**Searching crystals that contain nitrogen for a chosen estimated Vickers hardness**

Among 9 crystals that contain nitrogen, we search for one with an estimated Vickers hardness of 38 GPa, within 1 GPa, calculating each candidate in turn with PBEsol in VASP.

Each candidate's formation energy comes from earlier calculations and appears in the table below.

```
candidate          formation energy (eV/atom)
AlGa2B3N6 (P31m)                      -0.7552
Al2InP2N (I-4m2)                      -0.4767
GaAlN2 (R3m)                          -1.0553
GaIn2N3 (P3m1)                        -0.1544
Ga3P2N (P3m1)                         -0.2540
Si3N4 (Fd-3m)                         -1.1835
In2PN (P3m1)                           0.0598
AlIn3N4 (Pm)                          -0.3518
Al2GaInN4 (P-42m)                     -0.8618
```

In earlier results for crystals that contain nitrogen, candidates whose formation energy is higher mostly have an estimated Vickers hardness that is lower. This guides which one the search tries. We begin with GaAlN2, which gives 17 GPa. That is too low, so we pick a crystal with a lower formation energy: Si3N4, with -1.1835 eV/atom. It gives 38 GPa. With 38 GPa, Si3N4 hits the target of 38 GPa. The search takes two runs.